## Finding a crystal of the required minimum direct gap among crystals of space group P-43m

Runs with LDA in Quantum ESPRESSO 7.5 are made on 8 crystals of space group P-43m, one candidate at a time, to find one with a minimum direct gap of 2.1 eV to within 0.1 eV. These runs used structures relaxed previously with PBEsol.

Each candidate's mean atomic mass is already on hand and is given in the table below.

| candidate | mean atomic mass (u) |
|---|---|
| Mg4Se3S | 46 |
| AlB3P4 | 23 |
| ZnCd3Se4 | 90 |
| ZnCd3S4 | 66 |
| Sc3AlN4 | 27 |
| ZrSn3C4 | 62 |
| ZnCd3Te4 | 114 |
| Mg3CdS4 | 39 |

The choice is steered by earlier results for crystals of space group P-43m, in which mean atomic mass and minimum direct gap mostly move in opposite directions, a higher mean atomic mass going with a smaller minimum direct gap. The calculation for ZnCd3Te4, the first candidate, gives 0.6 eV. Since that is too low, ZrSn3C4 is run next for its lower mean atomic mass (62 u). It gives 2.1 eV. That matches the target of 2.1 eV. Search closed after two runs.